# Finding the biaxial strain in the (0001) plane that gives GaInS2 (P-3m1) a target band gap

The question is at which biaxial strain in the (0001) plane the band gap of GaInS2 (P-3m1) reaches 1.16 eV, within 0.03 eV. This is answered by calculations with PBE+D3(BJ) in Quantum ESPRESSO. It should be kept in mind that calculations are possible at -1.5, -0.75, 0, +0.75 and +1.5 % and at no other settings.

Starting at 0 %, the result is 0.99 eV. As the result is too low and the direction is not yet clear from one point, −0.75 % was tried as well. This gives 1.14 eV. This falls within the tolerance, so the search is complete after two runs.